Which of 9 crystals that contain cadmium has a density of states at the Fermi level of 0.102 states/eV per atom, within 0.010 states/eV per atom? The density of states at the Fermi level is calculated with rev-vdW-DF2 in VASP, one candidate at a time. The mean nearest-neighbour distance of each candidate is known from earlier calculations and is listed below.

| candidate | structure | mean nearest-neighbour distance (Å) |
|---|---|---|
| CdGeTe2 | I4/mcm | 2.9167 |
| InCd | Cmmm | 3.1945 |
| InCd | CsCl type | 3.1958 |
| ZnCdO2 | P4/mmm | 2.1217 |
| InCd | WC type | 3.2394 |
| CdGeS2 | I4/mcm | 2.4495 |
| CdGeSe2 | I4/mcm | 2.7849 |
| Cd2Ge2Te2SeS | Pm | 2.7462 |
| InCd | R-3m | 3.2195 |

The search is guided by a trend seen in earlier results for crystals that contain cadmium: where the mean nearest-neighbour distance is larger, the density of states at the Fermi level is mostly higher as well. Starting with InCd (CsCl type), the result is 0.462 states/eV per atom. Since the value lies above the target, ZnCdO2 is chosen next for its smaller mean nearest-neighbour distance of 2.1217 Å. It yields 0.097 states/eV per atom. This is the crystal that was looked for, and the search stops here.